At which thickness of a film with (0001) faces does AlGaO3 (R-3) have a minimum direct gap of 2.614 eV, to within 0.040 eV? Calculations with LDA in VASP are used to answer this. Relaxation of the structures had been done with PBE before this step. For now, the runs are limited to the settings 4.5, 8.9, 13.4 and 17.9 Å.

The search begins at 17.9 Å, which gives 3.500 eV. Starting from an end setting gave a result that is too high. The search therefore proceeds in the one direction left open, to 13.4 Å, where the result is 3.465 eV.

Going further in the same direction, the run at 8.9 Å gives 3.421 eV. Since the value moved the right way but fell short, 4.5 Å is tried next, with a result of 2.632 eV. Here the result falls within the tolerance around the target 2.614 eV, and the search ends.